Using PBE in VASP 6.6.1, we search for the thickness of a film with (11-20) faces that gives TaWMo (P3m1) a density of states near the Fermi level of 0.661 states/eV per atom, within a tolerance of 0.030 states/eV per atom. Only the settings 4.5, 6.8, 9.1 and 11.3 Å can actually be computed here.

A first run at 4.5 Å comes out at 1.223 states/eV per atom. We started at the edge of the range and landed too high. From here the search can only go one way, so we try 9.1 Å. This gives 0.731 states/eV per atom. Right direction, too small a step. Going on to 11.3 Å gives 0.665 states/eV per atom. That meets the target, so we stop after three runs.

For reference, every run from this section is collected in the following table, from first to last.

```
thickness (Å)  DOS within 0.2 eV of the Fermi level (states/eV per atom)
4.5                                                                1.223
9.1                                                                0.731
11.3                                                               0.665
```